Which of these 15 crystals of space group P-6m2 comes to an elastic constant C13 of 145.96 GPa within 4.00 GPa? Candidates are taken one at a time, with PET-OMat-S calculations in UPET. From earlier work, the mean nearest-neighbour distance of each candidate is as follows.

| candidate | mean nearest-neighbour distance (Å) |
|---|---|
| InCu2Sb | 2.61 |
| Ga6CoCu | 2.54 |
| Ti3CrN4 | 2.10 |
| Zn3Pt3Sn2 | 2.72 |
| Ti6CrAlC4 | 2.23 |
| InPd4 | 2.77 |
| Hf4AlGeC2 | 2.44 |
| MgGeN2 | 2.05 |
| Co2PI | 2.42 |
| ZrHfInC | 2.51 |
| CrMoB4 | 1.90 |
| In3BrCl2 | 3.25 |
| GaAg6Sn | 2.95 |
| Al2Ga2Ni7 | 2.37 |
| Co4WMo | 2.45 |

The choice is steered by earlier results for crystals of space group P-6m2, in which mean nearest-neighbour distance and elastic constant C13 mostly move in opposite directions, a larger mean nearest-neighbour distance going with a lower elastic constant C13.

First up is In3BrCl2, which gives 15.76 GPa.

Below target, hence a candidate with a smaller mean nearest-neighbour distance: Ti6CrAlC4, with 2.23 Å, giving 102.00 GPa.

Too low. Moving to a smaller mean nearest-neighbour distance, we try CrMoB4 (1.90 Å), which gives 148.13 GPa.

That is the one. Three runs in all.